Looking through crystals of space group Fdd2 for a set value of band gap on the k-point mesh

Runs with PBE+U in VASP 6.6.1 are made on 13 crystals of space group Fdd2, one candidate at a time, to find one with a band gap on the k-point mesh of 1.0 eV to within 0.1 eV. A gap below 0.1 eV counts as zero.

The mean atomic mass is available for all the candidates, as follows.

```
candidate   mean atomic mass (u)
Na2CoGe2O6                  31.5
V2Te2O9                     38.5
Fe3PbSeO8                   44.7
CoAg2Si2O6                  38.8
Na2CoSi2O6                  23.4
BaMnOF4                     40.6
Na2CoSn2O6                  39.8
RbK2Fe2O4                   37.7
Fe2Mo2O7                    37.8
K2NiC2O6                    23.4
SrVOF4                      32.9
Li2Eu2Sn                    87.3
K3Fe2O4                     32.6
```

Earlier results for crystals of space group Fdd2 show that those with a higher mean atomic mass mostly have a smaller band gap on the k-point mesh, which guides the choice here. The calculation for CoAg2Si2O6, the first candidate, gives 1.6 eV. As the result is above the target, the next candidate should have a higher mean atomic mass. Fe3PbSeO8, at 44.7 u, comes out at 0.7 eV. A straight line through the last two results puts the target at a mean atomic mass of about 42.7 u. Of those left, BaMnOF4 (40.6 u) is nearest, and it gives 1.5 eV. No match found over three runs. The search rule, taken with the results to date, points to a mean atomic mass between 40.6 u and 44.7 u for the crystal we are after. None of the candidates not yet tried lies in that interval. The closest was Fe3PbSeO8, at 0.7 eV.